Determination of the pressure that yields a prescribed mean nearest-neighbour distance in Zr2Hf3N5 (R-3m)

The pressure at which the mean nearest-neighbour distance of Zr2Hf3N5 (R-3m) reaches 2.2265 Å, within 0.0020 Å, is sought here by calculations with PBEsol in VASP 6.6.1. The settings considered here are restricted to 0, 4, 8 and 12 GPa.

An initial run is made at 0 GPa and results in 2.2399 Å. It is known that pressure usually brings the atoms closer together. With the current value too high, the calculation was therefore repeated at 4 GPa, which yielded 2.2303 Å. Since the target was approached but not reached, the setting is moved further, to 8 GPa, resulting in 2.2212 Å. The results for 4 GPa and 8 GPa lie on either side of 2.2265 Å, and no other settings are available between them. Since both miss the tolerance, the search is concluded without success. The closer result, 2.2303 Å, belongs to 4 GPa, and a linear estimate places the target near 5.7 GPa.